A search over crystals of space group Pm for a given minimum direct gap

Among 12 crystals of space group Pm, I looked for one with a minimum direct gap of 1.6 eV to within 0.1 eV. The calculations were done with GLLB-SC in GPAW, one candidate at a time. The relaxation of the structures was done separately, with PBE+D3(BJ), before these calculations.

Below, each candidate is listed with its mean atomic mass, which was known beforehand.

| candidate | mean atomic mass (u) |
|---|---|
| Sb4Se3S3 | 82.01 |
| W2SeS3 | 90.47 |
| SnSeS | 76.58 |
| W3MoSe6S2 | 98.78 |
| Bi3SbTe3S3 | 122.77 |
| TaVSe5 | 89.54 |
| Sb2As2Te5Se | 111.03 |
| W3MoTe3Se5 | 118.76 |
| WMoSeS3 | 75.82 |
| Sn2Se3S | 84.40 |
| ZrHfSe3S | 89.78 |
| W3MoTe2Se6 | 114.71 |

In earlier results for crystals of space group Pm, the ones with a higher mean atomic mass were mostly the ones whose minimum direct gap was smaller, and that guided the order of the search. Starting with W3MoTe2Se6, the result was 1.3 eV. Since the result is below the target, I moved to a lower mean atomic mass and took W3MoSe6S2 (98.78 u), which gave 1.5 eV. With 1.5 eV, W3MoSe6S2 meets the target of 1.6 eV. In all, this took two runs.